We are given 11 crystals of space group P31m that contain phosphorus and need one with a Young's modulus of 122.19 GPa, to within 9.00 GPa. Candidates are calculated one by one using PET-MAD-S 1.6 in UPET. From earlier calculations we already have the mean nearest-neighbour distance for every candidate:

| candidate | mean nearest-neighbour distance (Å) |
|---|---|
| AlB5P5N | 1.84 |
| Al6Sb2As3P | 2.47 |
| AlB2Sb3P6 | 2.21 |
| B6P5N | 1.81 |
| Al2Ga3InP3N3 | 2.07 |
| Al5GaP6 | 2.37 |
| GaB5P6 | 2.00 |
| Ga2InB3P3N3 | 1.79 |
| Al6Sb3AsP2 | 2.48 |
| Al6Sb3As2P | 2.49 |
| Al3Ga2InP6 | 2.38 |

To guide the choice, we use a trend from earlier results for crystals of space group P31m that contain phosphorus: those with a larger mean nearest-neighbour distance mostly have a lower Young's modulus.

To start, we take B6P5N, which gives 398.36 GPa. To bring the value down, Al6Sb3As2P is calculated (mean nearest-neighbour distance 2.49 Å, larger): 82.71 GPa. From a linear estimate, the target corresponds to a mean nearest-neighbour distance near 2.40 Å. The closest remaining crystal is Al3Ga2InP6, at 2.38 Å, and its result is 113.09 GPa. Drawing a straight line through the last two points suggests a mean nearest-neighbour distance of roughly 2.35 Å. We take Al5GaP6, with 2.37 Å, and obtain 121.07 GPa. With this crystal the search ends after four runs.